The biaxial strain in the (0001) plane at which Fe2CoNi2 (R-3m) has a net spin moment per atom of 1.55 μB (tolerance 0.01 μB) is determined from a series of PBEsol calculations with VASP. Calculations are available only at -1.5, -0.75, 0, +0.75 and +1.5 %.

At 0 %, the calculation yields 1.57 μB. The value exceeds the target. One run does not show which way to go, so the next is at +0.75 %, giving 1.58 μB.

By a linear estimate from the two latest runs, the target lies at about -1.50 %. The run is made at -1.5 %, the nearest possible setting, and gives 1.51 μB. The target lies between the results at -1.5 % and 0 %, so the next run is at -0.75 %, between the two. It gives 1.55 μB. The deviation from the target 1.55 μB is within the tolerance, so the search stops here.